## Adjustment of strain along [010] under uniaxial stress to meet a uniaxial stress specification for FeCoNiPt (Pmm2)

This memo reports a search for the strain along [010] under uniaxial stress at which FeCoNiPt (Pmm2) has a uniaxial stress of -0.869 GPa, to within 0.100 GPa. All runs use EAM in LAMMPS. Only the following settings can be checked: -1.6, -0.8, +0.8 and +1.6 %.

Starting at +1.6 % yields 1.190 GPa.

So far the value is too high, and more stretching needs more tensile stress. On that basis +0.8 % is next. Outcome: 0.557 GPa.

The next setting comes from a straight line through the last two runs, which hits the target at roughly -1.00 %. Nearest available is -0.8 %, with -0.461 GPa.

A straight line through the last two runs reaches the target at about -1.44 %. The nearest available setting is -1.6 %, which gives -0.850 GPa.

This lies within tolerance of the target of -0.869 GPa, and the search ends after four runs.

All runs described above are listed below in the order they were made.

```json
[
  {"strain (%)": 1.6, "uniaxial stress (GPa)": 1.190},
  {"strain (%)": 0.8, "uniaxial stress (GPa)": 0.557},
  {"strain (%)": -0.8, "uniaxial stress (GPa)": -0.461},
  {"strain (%)": -1.6, "uniaxial stress (GPa)": -0.850}
]
```